In this example we search for a value of the biaxial strain in the (001) plane. At that value, the minimum direct gap of MgO (rock salt) should be 8.338 eV, give or take 0.009 eV. We use GLLB-SC in GPAW 26.7.0 for every run. All structures had been relaxed in advance. That relaxation used PBEsol, a different method. Keep in mind that only a few settings are available. They are -1.5, -1, -0.5 and 0 %.

We begin at 0 %. The first run gives 8.222 eV. A result that is too low at the outermost setting leaves only one direction open. The subsequent run therefore used -1 %, for which the value was 8.342 eV. This value lies within the tolerance. The search ends after two runs. For a finer answer, interpolate between the runs. This gives about -0.967 % for exactly 8.338 eV.